Using VASP with r2SCAN, a series of runs is made to locate the biaxial strain in the (100) plane at which the volume per atom of In2Ni3Bi2 (C2/m) matches 20.11 Å³ to within 0.04 Å³. Only the settings 0, +1.5, +3 and +4.5 % are available for these runs.

Starting at 0 % yields 19.57 Å³.

The value so far is too low. Since stretching a crystal usually gives it more volume, the next setting lies on the side this indicates, and +1.5 % gives 19.83 Å³.

A straight line through the last two runs reaches the target at about +3.1 %. The nearest available setting is +3 %, which gives 20.09 Å³.

With this the target of 20.11 Å³ is met to within tolerance, and no further runs are needed.